Among 13 crystals that contain lead, one is sought whose shear modulus equals 77.6 GPa, to within 3.0 GPa. Candidates are calculated one after another with SevenNet-0, using SevenNet.

Previous calculations have established the formation energy of each candidate, and these values are summarized in the table.

| candidate | structure | formation energy (eV/atom) |
|---|---|---|
| TiPbTeO2 | P4/mmm | -1.250 |
| BaHf2PbO6 | P4/mmm | -2.998 |
| Sc4AgPb | P-6m2 | -0.306 |
| ZrAl2PbO6 | P4/mmm | -2.516 |
| Pb2SeS | P4/mmm | -0.549 |
| MgPbB4C4 | P2/m | -0.021 |
| SrSn2PbO6 | P4/mmm | -1.808 |
| Cs2CdPbBrCl5 | Pmmm | -1.545 |
| HfTi2NbPb4O12 | Amm2 | -2.323 |
| Sr3PbF8 | Pm-3m | -3.536 |
| Pb2TeSe | R-3m | -0.505 |
| Li4AuPd3Pb4 | C222 | -0.305 |
| La2Cu2PbO6 | I4/mmm | -1.945 |

The choice of candidates rests on earlier findings for crystals that contain lead, according to which their formation energies and shear moduli mostly vary in opposite directions. Starting with TiPbTeO2, the calculated shear modulus amounts to 29.6 GPa. This result is too low, so a crystal with a lower formation energy is taken next: BaHf2PbO6, whose formation energy is -2.998 eV/atom. It gives 87.0 GPa. According to a straight line through the two most recent results, the target corresponds to a formation energy of about -2.712 eV/atom. The candidate closest to this value is ZrAl2PbO6, with -2.516 eV/atom, and it produces 97.1 GPa. For ZrAl2PbO6, the result moved away from the target in spite of the rule of thumb. Evidently the formation energy is not all that matters, and further candidates are considered. As the result is too high, SrSn2PbO6 is chosen next, its formation energy of -1.808 eV/atom being higher. It produces 78.9 GPa. With this value the search is complete, as this crystal meets the requirement.